Crystals that contain oxygen: screening by maximum zone-centre phonon frequency without LO shift

Among 13 crystals that contain oxygen, one is sought whose maximum zone-centre phonon frequency without LO shift equals 263.02 cm⁻¹ to within 20.00 cm⁻¹. Candidates are calculated in turn with PW91, using VASP 6.6.1.

The mean nearest-neighbour distance of each candidate, known from earlier calculations, is listed in the table below.

| candidate | structure | mean nearest-neighbour distance (Å) |
|---|---|---|
| ZrGeO4 | P-4m2 | 1.97 |
| CsBiO3 | cubic perovskite | 2.39 |
| KCuO | half-Heusler | 2.54 |
| Na3AuO | Pm-3m | 2.50 |
| RbBiO3 | cubic perovskite | 2.35 |
| SrCaSn2O6 | Fm-3m | 2.21 |
| ZnCdO2 | P-4m2 | 2.07 |
| SrCaO2 | R-3m | 2.49 |
| Cu2O | Pn-3m | 1.86 |
| ZrO2 | P4_2/nmc | 2.08 |
| KAgO | half-Heusler | 2.65 |
| KNaO | half-Heusler | 2.64 |
| Al2O3 | R3m | 1.88 |

The selection is guided by a trend found earlier for crystals that contain oxygen: those with a larger mean nearest-neighbour distance tend to have a lower maximum zone-centre phonon frequency without LO shift.

The first calculation concerns RbBiO3, and the result is 461.24 cm⁻¹. This is too high, so a crystal with a larger mean nearest-neighbour distance is taken next: KNaO, whose mean nearest-neighbour distance is 2.64 Å. It gives 238.86 cm⁻¹. As the result falls short of the target, the next candidate should have a smaller mean nearest-neighbour distance. KCuO, with 2.54 Å, gives 272.99 cm⁻¹. This value agrees with the target of 263.02 cm⁻¹ within the tolerance, so this crystal is the one sought.